Among 13 crystals of space group I4/mmm, we search for one with a mean nearest-neighbour distance of 2.437 Å within 0.050 Å. Candidates are computed one by one using PBEsol in VASP.

Each candidate's mean atomic mass, available beforehand, is tabulated below.

```
candidate    mean atomic mass (u)
Li6SeS2                      20.5
Sc2AlIn5                     86.4
CoNiPt2                     126.9
CsRbIBr                     106.3
Al2Co2Cu                     47.1
Na6SeS2                      31.2
CaMo2As2                     76.4
K2CoF4                       30.4
Ca3Cu2Cl2O4                  34.7
LaNi2Sn2                     98.7
Ba2IrO4                      75.8
Na2Sn5Bi                    106.1
K5Sr2Sb3                     73.6
```

Earlier results for crystals of space group I4/mmm indicate that those with a higher mean atomic mass mostly have a larger mean nearest-neighbour distance, which is used to guide the search. The first candidate, Na2Sn5Bi, gives a mean nearest-neighbour distance of 3.322 Å. Since the value is too high, Al2Co2Cu is tried next, having a lower mean atomic mass of 47.1 u. It yields 2.462 Å. With this, the crystal sought is found after two runs.